Locating a target minimum optical phonon frequency among crystals with the Heusler structure

Among 12 crystals with the Heusler structure, one with a minimum optical phonon frequency of 230 cm⁻¹ to within 3 cm⁻¹ is sought. Each candidate in turn is calculated with PET-OMAD-S in UPET 0.3.1. For each candidate the mean nearest-neighbour distance is already known from earlier work of this kind and appears in the table that follows.

| candidate | mean nearest-neighbour distance (Å) |
|---|---|
| ZnAl2Pd | 2.66 |
| Li2InAg | 2.77 |
| LiAg2Ge | 2.73 |
| MgCdAg2 | 2.85 |
| TiInAu2 | 2.84 |
| LiGa2Ir | 2.60 |
| ZrInAu2 | 2.91 |
| TiFe2Sn | 2.58 |
| ScPd2Sn | 2.81 |
| HfZnAu2 | 2.81 |
| SrCdHg2 | 3.19 |
| ScInSn2 | 3.17 |

Earlier results for crystals with the Heusler structure show that those with a larger mean nearest-neighbour distance mostly have a lower minimum optical phonon frequency. This relation guides the choice among the candidates.

The search starts with ScPd2Sn, which gives 81 cm⁻¹.

Too low a result calls for a smaller mean nearest-neighbour distance. The choice falls on TiFe2Sn, whose mean nearest-neighbour distance is 2.58 Å, and it gives 231 cm⁻¹.

It is thus the crystal that was looked for.